To find a crystal among 13 crystals of space group I4/mmm that contain oxygen with a Sommerfeld coefficient of 1.494 mJ/(K²·mol of atoms) (within 0.100 mJ/(K²·mol of atoms)), I calculated candidates one at a time using PBEsol+DMFT in w2dynamics 1.1.5 on the bands of Quantum ESPRESSO 7.5. For the structures themselves, a prior relaxation with r2SCAN was used. The DMFT results are for the paramagnetic state at 600 K. From earlier calculations, the quasiparticle mass enhancement of each candidate is already known:

```
candidate  mass enhancement
NbPb2O4                1.08
Sr3V2O7                1.70
VPb2O4                 2.11
Ba2NbO4                1.40
Ca2NbO4                1.35
Ba2MoO4                2.21
La2CuO4                1.45
La4Ni3O8               3.32
Sr3Ru2O7               2.61
Sr2RuO4                1.94
Ca2VO4                 2.00
Sr2MoO4                2.05
Ca3V2O7                1.62
```

The choice is guided by a trend seen in earlier results for crystals of space group I4/mmm that contain oxygen: a larger quasiparticle mass enhancement mostly goes with a larger Sommerfeld coefficient.

The first candidate is Ca2VO4, and its Sommerfeld coefficient comes out as 4.056 mJ/(K²·mol of atoms). Too high. Moving to a smaller quasiparticle mass enhancement, the next candidate is NbPb2O4 at 1.08, giving 1.307 mJ/(K²·mol of atoms). The last two results, joined by a straight line, reach the target at a quasiparticle mass enhancement of about 1.14. So next is Ca2NbO4, with 1.35, giving 1.549 mJ/(K²·mol of atoms). With that, the search is over, since this crystal meets the target within tolerance.